At which biaxial strain in the (001) plane does the band gap of BaSn2PbO6 (Amm2) come to 1.87 eV, within 0.03 eV? We determine this with HSE06@PBE in GPAW 26.7.0. A relaxation with PBE provides the crystal structures used here. Only the settings 0, +1, +2 and +3 % are open to calculation.

We start at 0 % and obtain 2.23 eV. A first result above the target at the outermost setting leaves only one direction open. The search therefore turns to +1 % and finds 2.05 eV. The last two runs, joined by a straight line, point to about +2.0 %. At +2 %, the nearest available setting, the result is 1.85 eV. The result meets the target within the tolerance, and the search stops after three runs.